For NiAsP (Pca2_1), the share of As replaced by Bi was varied to bring the density to 8.08 g/cm³, within 0.10 g/cm³. Each run was a PBEsol calculation in the unnamed plane-wave code. Calculations could be done only for the settings 0, 25, 50, 75 and 100 %, and no values between or beyond these were available.

The first run, at 100 %, gave 9.29 g/cm³. Since the first run had been at the end of the available settings and its value was too high, the remaining candidates all lay on one side. Running 75 % next gave 8.69 g/cm³. A linear estimate based on the last two runs gave about 50 %. The run at the nearest available setting, 50 %, gave 8.03 g/cm³. Since this lay within the tolerance, no further runs were needed, and three runs had been made in total.